Looking for the strain along [001] under uniaxial stress that puts the minimum direct gap of NaLi2F3 (I4/mmm) at 9.530 eV to within 0.005 eV, using HSE06@PBE calculations in GPAW. Structures come from an earlier relaxation with PBE. The available settings are limited to -2, -1, 0, +1 and +2 %, and the answer must be sought among these.

First run at 0 %: 9.491 eV. That is too low, and one run doesn't show which way to go, so we tried −2 % next. It gives 9.531 eV. This falls within the tolerance of the target, and the search ends after two runs.